Matching a target Fermi velocity within crystals that contain palladium

A crystal is sought among 10 crystals that contain palladium whose Fermi velocity lies within 0.200 ×10⁵ m/s of 7.882 ×10⁵ m/s. The candidates are calculated in turn with PBE, run in VASP.

Values of volume per atom, known from earlier calculations, are as follows for each candidate.

| candidate | volume per atom (Å³) |
|---|---|
| Pd2SnBi (P-6m2) | 22.0 |
| Fe2PdPt (P4/mmm) | 13.9 |
| TiPd2 (I4/mmm) | 15.6 |
| Ni2PdPt (P2/m) | 13.5 |
| InNiPdSn (P3m1) | 20.8 |
| AlInPd (half-Heusler) | 20.1 |
| PdPtBiSb (P3m1) | 22.4 |
| Mn2CoPd (P-6m2) | 13.9 |
| PdSb (zinc blende) | 27.1 |
| PdSb (P6_3/mmc) | 25.3 |

For crystals that contain palladium, earlier results indicate that a larger volume per atom mostly goes with a higher Fermi velocity. The search uses this relation.

First, PdSb (P6_3/mmc) is calculated, with a Fermi velocity of 6.316 ×10⁵ m/s. The value is too low. Moving to a larger volume per atom, we calculate PdSb (zinc blende), whose volume per atom is 27.1 Å³, and obtain 7.770 ×10⁵ m/s. In total two runs were needed, and the crystal found is PdSb (zinc blende), with 7.770 ×10⁵ m/s.